# Finding the pressure that gives Sr2CaWO6 (Fm-3m) a set volume per atom

We want to find the pressure at which the volume per atom of Sr2CaWO6 (Fm-3m) reaches 13.48 Å³, within 0.04 Å³. We answer this with calculations using PBEsol in Quantum ESPRESSO. Only the following settings are possible for the runs: 0, 2, 4, 6 and 8 GPa.

We begin with a run at 0 GPa. It gives 13.88 Å³. The result was too high, so the setting had to change. From physics, pressure lowers the volume per atom. This points to 4 GPa, which gave 13.48 Å³. That is close enough to the target of 13.48 Å³. The search stops here.